## Search among crystals that contain strontium for a target minimum direct gap

The task is to find which of 9 crystals that contain strontium has a minimum direct gap of 0.812 eV, to within 0.100 eV. The minimum direct gap is calculated for one candidate at a time with PBEsol in the unnamed code. Previous calculations provide the formation energy for each candidate, as follows.

```
candidate   structure  formation energy (eV/atom)
SrCd2AsP         P4mm                      -0.470
Sr2TaGaO6        I4/m                      -2.861
BaSrHf2O6        Imm2                      -3.416
Sr2NbAlO6      P4/mmm                      -3.048
SrTiGa2O6      P4/mmm                      -1.971
SrCa2F6         P-3m1                      -3.945
SrCu2O2      I4_1/amd                      -1.401
BaSrZrHfO6       Pmmm                      -3.376
SrZrAl2O6      P4/mmm                      -3.026
```

For crystals that contain strontium, previous results indicate that the minimum direct gap is mostly smaller where the formation energy is higher. The choice of the next candidate follows this trend.

Starting with BaSrHf2O6, the minimum direct gap comes out at 3.908 eV. The value exceeds the target. We therefore moved to SrTiGa2O6, whose formation energy is higher at -1.971 eV/atom, and obtained 0.841 eV. That matches the target of 0.812 eV, so this is the crystal being looked for.